Using GPAW with PBEsol, we searched for the shear strain between [110] and [001] that brought the mean nearest-neighbour distance of B2SbP (P-4m2) to 2.0587 Å, within a tolerance of 0.0007 Å. Only the settings 0, +1.12, +2.25 and +3.38 % were available for the calculations.

We started at 0 % and obtained 2.0629 Å. An extreme setting was used first, and its result was too high. This left settings on one side only. Of these, +1.12 % was calculated next, with a result of 2.0583 Å. This value fell within the tolerance, so the search was concluded after two runs.